**Step by step: setting the density of LaRu4P12 (Im-3) with the biaxial strain in the (001) plane**

For LaRu4P12 (Im-3), we want to find the biaxial strain in the (001) plane at which the density comes to 5.96 g/cm³, within 0.01 g/cm³. We answer this with calculations using PBEsol in GPAW. Before we look for an answer, keep in mind that calculations can only be run at a fixed set of settings, namely -1.5, -1, -0.5 and 0 %.

The first run, at 0 %, gives 5.85 g/cm³. The value so far is too low. We know that stretching a crystal usually lowers its density, so the next setting should lie on the side this points to. We try -0.5 %, which gives 5.89 g/cm³. A straight line through the last two runs reaches the target at about -1.38 %. The nearest setting available is -1.5 %, and it gives 5.97 g/cm³. We have reached 5.96 g/cm³ within the tolerance, and the search ends here.